# Ag3PS4 (Pmn2_1): biaxial strain in the (001) plane needed for a chosen minimum direct gap

Target: a minimum direct gap of 0.976 eV for Ag3PS4 (Pmn2_1), within 0.008 eV, to be reached by adjusting the biaxial strain in the (001) plane. Runs use LDA in SIESTA. Before these runs, all structures were relaxed using r2SCAN. The settings open to us are limited to 0, +1.2, +2.4 and +3.6 %.

First run at +2.4 % gives 1.028 eV. That is too high, and one run does not show which way to go, so a second run is made at 0 %. It gives 1.125 eV.

A linear estimate from the last two runs points to about +3.7 %. The closest available setting, +3.6 %, gives 0.975 eV. The search ends with this run, as the result lies within the tolerance.